At which strain along [100] under uniaxial stress does the uniaxial stress of BaSrGa8 (C2/m) reach 0.53 GPa, within 0.10 GPa? We answer this with PBE calculations in GPAW 26.7.0. The choice is limited to -2, -1, +1 and +2 %. A run at a setting in between is not possible.

The first setting is +2 %. It gives 0.96 GPa.

With the value too high, and knowing that more stretching needs more tensile stress, we choose +1 %. This run gives 0.54 GPa.

That is within the tolerance, so the search stops here.